Which of 13 crystals that contain cadmium has a formation energy of -0.8064 eV/atom, to within 0.0500 eV/atom? The formation energy is obtained candidate by candidate from PBE calculations in CP2K.

The volume per atom of every candidate is known from earlier calculations and is given in the following table.

| candidate | volume per atom (Å³) |
|---|---|
| Zn5CdS6 (P3m1) | 21.198 |
| CdW6SiSe6 (P-6) | 20.345 |
| CdO (zinc blende) | 17.195 |
| Zn2Cd3Se2S3 (Cm) | 25.183 |
| RbCd2AsTe (I-4m2) | 38.980 |
| YCd4SbO4 (P4/mmm) | 18.759 |
| MgCd7Se8 (P3m1) | 29.762 |
| MnCdS2 (P3m1) | 24.235 |
| CdSnO2 (P4/mmm) | 15.432 |
| MgCdS2 (R-3m) | 19.746 |
| MgCd3 (R-3m) | 22.715 |
| Cd7Ge (P4/mmm) | 22.823 |
| In2Cd3O6 (R3m) | 15.800 |

Among crystals that contain cadmium, a larger volume per atom has in earlier results mostly gone together with a higher formation energy, and the selection follows this relation.

The initial calculation, for Cd7Ge, yields 0.0584 eV/atom. The value lies above the target. The search therefore moves to CdSnO2, with a smaller volume per atom of 15.432 Å³, and obtains -0.8155 eV/atom. This crystal thus meets the target of -0.8064 eV/atom within the tolerance and ends the search after two runs.